KH (rock salt): finding the strain along [111] under uniaxial stress that gives a chosen maximum zone-centre phonon frequency without LO shift

The task is to find the strain along [111] under uniaxial stress that gives KH (rock salt) a maximum zone-centre phonon frequency without LO shift of 481.7 cm⁻¹, to within 0.9 cm⁻¹. The maximum zone-centre phonon frequency without LO shift is calculated with PBEsol in VASP. The settings open to calculation are -2, -1, 0, +1 and +2 %.

Starting at 0 %, we obtain 469.5 cm⁻¹. The result lies below the target. A single run cannot reveal the trend, so the next run is at -2 %. The value there is 481.8 cm⁻¹. This value is close enough to the target of 481.7 cm⁻¹. No further run is needed.